The task is to determine the pressure that brings the maximum zone-centre phonon frequency without LO shift of TiSiO4 (F-43m) to 1133 cm⁻¹ within 7 cm⁻¹. All runs use PBEsol in Quantum ESPRESSO 7.5. Only the settings 0, 1.5, 3 and 6 GPa can be run.

The first run, at 1.5 GPa, gives 1092 cm⁻¹. Too low. To establish the direction, the next run is at 3 GPa, which gives 1112 cm⁻¹.

A straight line through the last two runs reaches the target at about 4.6 GPa. The nearest available setting is 6 GPa, which gives 1149 cm⁻¹. The results for the adjacent settings 3 GPa and 6 GPa enclose 1133 cm⁻¹, yet each lies outside the tolerance. The closest result belongs to 6 GPa and amounts to 1149 cm⁻¹. Joining the two results by a straight line gives an estimate of about 4.7 GPa for the target.